Which of 13 copper-doped crystals has a substitution energy of 1.07 eV, within 0.20 eV? To find out, I calculated the substitution energy with PBEsol in the unnamed plane-wave code for one candidate after another. For reference, this table shows the distance to the site's neighbours of each candidate from earlier calculations.

| candidate | crystal structure | defect | mean distance to neighbours (Å) |
|---|---|---|---|
| In2O3 | R-3c | Cu-doped, cell of 30 atoms | 2.0556 |
| PbTiO3 | P4mm | Cu-doped, cell of 40 atoms | 1.9512 |
| Ti | hcp | Cu-doped, cell of 36 atoms | 2.8260 |
| Al4Ag3 | I4/mmm | Cu-doped, cell of 35 atoms | 2.8361 |
| V3Co | Pm-3n | Cu-doped, cell of 32 atoms | 2.5969 |
| Co2NiIrSi4 | Pm | Cu-doped, cell of 32 atoms | 2.4065 |
| MnFe3Ni2Pt2 | Pmmm | Cu-doped, cell of 32 atoms | 2.5460 |
| Zn5CdTe5S | P3m1 | Cu-doped, cell of 48 atoms | 2.5277 |
| Cd6Se5S | R3 | Cu-doped, cell of 24 atoms | 2.3771 |
| Al2Ni3 | P4/mmm | Cu-doped, cell of 40 atoms | 2.6083 |
| NiTe | NiAs type | Cu-doped, +0.5% biaxial strain in the (0001) plane, cell of 32 atoms | 2.6646 |
| MgMoO4 | C2/m | Cu-doped, cell of 24 atoms | 2.0786 |
| Mg2ZnO3 | P-3m1 | Cu-doped, cell of 48 atoms | 2.1239 |

Earlier results show that, among copper-doped crystals, a larger distance to the site's neighbours mostly goes with a lower substitution energy. This guided which candidate I tried next.

For the first candidate, Cu-doped NiTe, I obtained 0.42 eV.

That is too low, so I moved to a crystal with a smaller distance to the site's neighbours: Cu-doped V3Co, at 2.5969 Å. It gave 1.07 eV.

That matches the target of 1.07 eV within the tolerance, which makes this crystal the one sought. The search took two runs.